# Adjusting biaxial strain in the (001) plane to reach a chosen volume per atom in MnNi2Pt (Pmm2)

Aim: find the biaxial strain in the (001) plane at which the volume per atom of MnNi2Pt (Pmm2) reaches 12.01 Å³, within 0.03 Å³. Calculations with PBEsol in VASP 6.6.1 answer this. The available settings are -2, -1, 0, +1 and +2 %. No other setting can be run.

The search starts at 0 %. The result is 12.30 Å³.

The value is too high. We know that stretching a crystal usually gives it more volume. So we move to -1 %. The result is 12.15 Å³.

A linear estimate from the last two runs gives about -1.9 %. The run is made at -2 %, the nearest setting. Result: 12.02 Å³.

This matches 12.01 Å³ within the tolerance. The search stops after three runs.